This section looks for one among 12 crystals that contain germanium with a volume per atom of 10.823 Å³, within 0.600 Å³. Candidates are calculated one at a time with rSCAN in VASP.

The table lists each candidate with its mean atomic mass, which is already known.

| candidate | mean atomic mass (u) |
|---|---|
| Ge3Sn (P-4m2) | 84 |
| SrGeCO (P3m1) | 47 |
| Si3Ge2SnN8 (C2) | 33 |
| Mg2SiGeO6 (C2/m) | 25 |
| Ge5SnPb4 (I-4) | 131 |
| CaGeS2 (R-3m) | 44 |
| W2MoSi4Ge2 (Fmm2) | 80 |
| EuRhGe3 (I4mm) | 95 |
| Ge3Sn2C7 (P3m1) | 45 |
| Ti2SiGe (Cmmm) | 49 |
| Ge3Sn (P3m1) | 84 |
| Si3Ge7 (R3m) | 59 |

For crystals that contain germanium, a higher mean atomic mass mostly goes with a larger volume per atom. The search uses this as a guide. The first candidate is Ge5SnPb4. Its volume per atom comes out as 31.555 Å³. Since this is too high, Si3Ge2SnN8 is chosen next. Its mean atomic mass, 33 u, is lower. It gives 10.996 Å³. So this crystal meets the target of 10.823 Å³. The search stops.